We have 10 crystals of space group Pm and want one with a longitudinal speed of sound of 4.957 km/s, give or take 0.070 km/s. The longitudinal speed of sound is calculated with PET-OMat-S, using UPET 0.3.1, for one crystal at a time.

Before starting, it helps to look at what is already known. The volume per atom of each candidate has been calculated before and is given below.

```
candidate    volume per atom (Å³)
FeCoNi8PdPt                11.748
Cd3PbSe2S2                 30.390
Zn7HgTe7Se                 29.667
HfTaW2Si4                  15.282
Co2PdRuGe4                 14.614
Ni2Pt2Si3Ge                14.207
Nb2PtIrW4                  16.405
TaSiC2                     12.389
PdPt3Ge4                   16.797
Nb2Mo2Se3S3                18.837
```

The search is guided by a trend seen in earlier results for crystals of space group Pm, where a larger volume per atom mostly goes with a lower longitudinal speed of sound.

1. The search starts at HfTaW2Si4, and the longitudinal speed of sound we obtain is 5.324 km/s.
2. That is too high, so we turn to a crystal with a larger volume per atom: Nb2Mo2Se3S3, with 18.837 Å³. It gives 4.574 km/s.
3. Drawing a straight line through the two latest results, we expect the target at a volume per atom of about 17.022 Å³. We take PdPt3Ge4, at 16.797 Å³, and obtain 4.042 km/s.
4. Here the rule of thumb fails: PdPt3Ge4 takes us further from the target. The volume per atom alone does not decide the result, but we continue. We fell short, so next comes Nb2PtIrW4, whose volume per atom of 16.405 Å³ is smaller. Its result is 4.930 km/s.

This crystal is the one we were looking for, since its result lies within the tolerance of the target.